The volume per atom of crystals that contain nickel compared with a target value

Which of 9 crystals that contain nickel has a volume per atom of 13.95 Å³, within 0.30 Å³? The volume per atom is calculated with PET-OMat-S in UPET, one candidate at a time.

Each candidate's mean atomic mass is known from the start and appears in the following table.

| candidate | structure | mean atomic mass (u) |
|---|---|---|
| FeCoNiPd | R3m | 70 |
| CaNiSi2O6 | C2/c | 25 |
| TiNi2RuSi8 | Cmmm | 41 |
| NiCu5Sn2 | Pmm2 | 77 |
| TiVMnNi | P4mm | 53 |
| In3Ni3Sn2 | Pm | 95 |
| NiAs | zinc blende | 67 |
| Zr2NiPd | P4/mmm | 87 |
| ZnNiCu2 | P4/mmm | 63 |

Within crystals that contain nickel, the volume per atom has mostly been larger where the mean atomic mass is higher, according to earlier results. This rule, limited to crystals that contain nickel, steers the choice of candidates.

We begin with Zr2NiPd. Its volume per atom comes out as 17.57 Å³. The value is too high. A lower mean atomic mass should help, so ZnNiCu2 (63 u) is next. Its result is 11.92 Å³. A straight line through the last two results puts the target at a mean atomic mass of about 72 u. Of the candidates left, FeCoNiPd comes nearest (70 u), and it gives 12.36 Å³. The result falls short, and the next choice is NiCu5Sn2, whose mean atomic mass of 77 u is higher. It yields 14.11 Å³. This crystal is the one that was looked for, so the search ends here.